For InAgSe2 (I-42d) I look for the share of In replaced by Al that brings the lattice parameter c to 11.669 Å, give or take 0.040 Å, using PBEsol in VASP. The settings available to me are 0, 25, 50, 75 and 100 %, and no others.

Run 1, at 0 %, gives 11.871 Å. My first run was at one end of the range of settings, and its value came out too high. That leaves only settings on one side, so I ran 50 % next. It gives 11.451 Å.

From a straight line through the last two runs the target should lie at about 24 %. At 25 %, the closest I can use, I get 11.658 Å. This is close enough to 11.669 Å, and the search ends.

Table of all runs so far, in the order made:

```
share replaced (%)	c (Å)
0	11.871
50	11.451
25	11.658
```